Candidates come from a set of 9 crystals that contain sulfur, and PBE0 calculations in VASP 6.6.1 give the band gap of each in turn until one reaches 4.026 eV, within 0.100 eV. The crystal structures come from a prior relaxation with r2SCAN+D3(BJ).

The following table gives the mean atomic mass of the candidates, known before the search.

| candidate | structure | mean atomic mass (u) |
|---|---|---|
| MgTiS3 | P4mm | 34 |
| P4S5 | P2_1/m | 32 |
| Bi5SbTe8S | Cm | 148 |
| Bi5SbTe2S7 | Cm | 110 |
| ScInS3 | P3m1 | 51 |
| SnS2 | CdI2 type | 61 |
| WMoTeSe2S | Pm | 100 |
| WMoSe2S2 | Pm | 84 |
| P2S3 | P2_1/c | 32 |

The choice follows a trend in earlier results for crystals that contain sulfur: where the mean atomic mass is higher, the band gap is mostly smaller.

The first candidate is WMoSe2S2, with a band gap of 2.153 eV. Since the value is too low, the next choice is P4S5, with a lower mean atomic mass of 32 u. The calculation returns 4.041 eV. This crystal is the one the search looks for, so the search ends here.